Biaxial strain in the (10-10) plane and the strain normal to the plane of MgCdSe2 (R3m)

Goal: find the biaxial strain in the (10-10) plane at which the strain normal to the plane of MgCdSe2 (R3m) reaches −1.074 %, within 0.100 %. Calculations with PBEsol in SIESTA are used to answer this. Runs can be done at -1, -0.5, +0.5 and +1 % only.

A first run is made at +0.5 % and gives −0.566 %. Result too high at this point. It is known that a crystal that is stretched in a plane usually gets thinner across it. Following that, +1 % was tried and gave −1.121 %. This meets the tolerance. Search finished.